I looked for a substitution energy of 1.46 eV, within 0.20 eV, among 13 phosphorus-doped crystals. Each candidate was calculated in turn, using r2SCAN+rVV10 in the unnamed code.

Below is what earlier calculations give for the change in volume per atom of each candidate.

| candidate | crystal structure | defect | change in volume (%) |
|---|---|---|---|
| Bi4Te3 | R-3m | P-doped, cell of 28 atoms | -1.951 |
| GeBi2Te4 | R-3m | P-doped, cell of 28 atoms | -2.982 |
| Cu2O | Pn-3m | P-doped, cell of 48 atoms | -0.140 |
| SrBi2O4 | C2/m | P-doped, cell of 28 atoms | 10.662 |
| PbO2 | Pa-3 | P-doped, cell of 24 atoms | 7.986 |
| W2Mo2Te5Se2S | Cm | P-doped, cell of 24 atoms | -1.522 |
| V2O5 | Pmmn | P-doped, cell of 28 atoms | 5.914 |
| SiSnTe | P4/nmm | P-doped, cell of 24 atoms | -2.131 |
| ZnHgS2 | P3m1 | P-doped, cell of 36 atoms | -0.086 |
| Ge2Sb2Te5 | P-3m1 | P-doped, cell of 36 atoms | -0.507 |
| Cu3AsS4 | I-42m | P-doped, cell of 32 atoms | -1.333 |
| Y3BiO3 | C2/m | P-doped, cell of 28 atoms | 3.929 |
| Sr3Ti2O7 | I4/mmm | P-doped, cell of 48 atoms | 3.297 |

I chose by change in volume per atom. In earlier results for phosphorus-doped crystals, crystals with a larger change in volume per atom mostly have a higher substitution energy.

First up was P-doped Y3BiO3. The result was 4.14 eV. Too high. Next was P-doped Cu3AsS4, with a smaller change in volume per atom of -1.333 %. The result was -0.61 eV. A straight line through the two latest results hits the target at a change in volume per atom of about 0.960 %. The best match left is P-doped ZnHgS2, at -0.086 %, and it gave 1.74 eV. The last two results, on a straight line, call for a change in volume per atom near -0.235 %. Among the remaining crystals, P-doped Cu2O is closest with -0.140 %. Its result was 1.59 eV. This one fits, so I stopped here.